We determine the thickness of a film with (001) faces at which the electron affinity of TiO2 (I4_1/amd) reaches 5.089 eV to within 0.007 eV, using LDA calculations in GPAW. The settings considered here are limited to 7.1, 9.5, 11.8 and 14.2 Å.

An initial run at 14.2 Å yields 5.104 eV. With the extreme setting yielding an excessive value in the first run, the remaining candidates all lie on a single side. The subsequent calculation at 9.5 Å returns 5.051 eV. As the target is enclosed by the runs at 9.5 Å and 14.2 Å, we proceed to 11.8 Å, between them, and obtain 5.085 eV. As this matches 5.089 eV within the tolerance, the procedure is complete after three runs.